## The maximum zone-centre phonon frequency without LO shift of crystals of three elements and the search for a target value

The question in this part is which of 10 crystals of three elements has a maximum zone-centre phonon frequency without LO shift of 585.0 cm⁻¹, within 20.0 cm⁻¹, where the maximum zone-centre phonon frequency without LO shift is calculated for one candidate at a time with PET-OMat-S+D3(BJ) in UPET 0.3.1.

For each of the candidates, the bulk modulus had already been calculated previously, and the values are listed below.

```
candidate	structure	bulk modulus (GPa)
MgZnCl4	C2/m	24.38
Cs3BrCl2	Immm	13.46
Sc4InN5	Immm	199.39
WMoO4	P-6m2	134.72
Y2Sc3N5	R-3m	181.86
GaIn2P3	Cmc2_1	69.68
In5As3P2	C2	57.30
ScInN2	R3m	133.01
Hg5Te4Se	I-4	39.56
YScN2	I4_1/amd	175.72
```

For crystals of three elements, earlier results indicate that a higher bulk modulus usually goes together with a higher maximum zone-centre phonon frequency without LO shift. This helped in deciding which candidate to try.

The search begins with WMoO4, for which the calculation gives 716.1 cm⁻¹. Because the last result is too high, GaIn2P3 was taken next, as its bulk modulus of 69.68 GPa is lower, and the calculation gives 362.3 cm⁻¹. The value is below the target, so the search moves to a candidate with a higher bulk modulus. This is ScInN2, whose bulk modulus is 133.01 GPa, and it gives 581.9 cm⁻¹. This value is sufficiently close to the target, so this crystal is the one the search was aiming for.